Among 10 crystals that contain nickel, we want one with a formation energy of -0.41 eV/atom, give or take 0.10 eV/atom. The calculations use PBE+U in VASP 6.6.1 and treat one candidate per run. We already have the mean atomic mass for all candidates, as listed here.

| candidate | mean atomic mass (u) |
|---|---|
| Li2FeNiF6 (P-1) | 24 |
| AlNiAgF6 (P321) | 34 |
| CrNiSiO5 (C2/c) | 27 |
| SmGd2Fe6Ni3 (R-3m) | 81 |
| LaGd2Ni4P4 (Immm) | 74 |
| K3Ni2F7 (I4/mmm) | 31 |
| Ga2NiO4 (Imma) | 37 |
| Ni7SnO12 (R-3) | 36 |
| EuNi9Ge4 (I4/mcm) | 69 |
| Eu2Zn5Ni5 (Pmmm) | 77 |

For crystals that contain nickel, earlier results suggest that the formation energy is mostly higher when the mean atomic mass is higher. The choice of candidates follows this trend.

We start with Ni7SnO12, which gives -1.05 eV/atom.

The result is below the target. We move to a crystal with a higher mean atomic mass, Ga2NiO4 at 37 u, and obtain -2.01 eV/atom.

The result for Ga2NiO4 does not follow the rule of thumb and moves away from the target. We keep in mind that the mean atomic mass is not the only factor and go on. Since the value is too low, we pick EuNi9Ge4, whose mean atomic mass is higher at 69 u. The calculation gives -0.35 eV/atom.

Its result is within the tolerance, so the search stops here with this crystal as the answer.